Which of 16 crystals that contain silver has a band gap of 1.96 eV, within 0.10 eV? To find out, the band gap is calculated with TASK in VASP, one candidate at a time. Before these calculations, the crystal structures had been relaxed with a different method, r2SCAN.

The mean atomic mass of all candidates is already available and is shown below.

| candidate | structure | mean atomic mass (u) |
|---|---|---|
| AlAgO2 | R-3m | 41.7 |
| Ag2O | antifluorite | 77.2 |
| Mg2AlAgTe4 | I-42m | 86.7 |
| Ag2HgSnTe2S2 | Fmm2 | 106.8 |
| AlGa2Ag3O6 | C2/m | 48.8 |
| AgC2N3 | Cmcm | 29.0 |
| AlGaAg2O4 | P-3m1 | 47.1 |
| Ag2HgSnTe4 | Pmm2 | 130.7 |
| VAg8 | I4/mmm | 101.5 |
| Ag2HgSnTe4 | Amm2 | 130.7 |
| Ag3Pt | P6_3/mmc | 129.7 |
| ZnAgF3 | cubic perovskite | 46.0 |
| CdAg2SnSe2S2 | Ama2 | 83.6 |
| ZnAg2SnS4 | Ama2 | 66.0 |
| TaAgO3 | R-3c | 67.4 |
| CdAg2SnSe2S2 | Aem2 | 83.6 |

Among crystals that contain silver, the mean atomic mass and the band gap tend to move in opposite directions in earlier results, so a higher mean atomic mass points to a smaller band gap. This helps decide where to look.

To start with, AlAgO2 is calculated and gives 2.35 eV. That is too high, so the next candidate should have a higher mean atomic mass: AlGaAg2O4, with 47.1 u. It gives 2.02 eV. That falls inside the tolerance, so this is the crystal the search set out to find.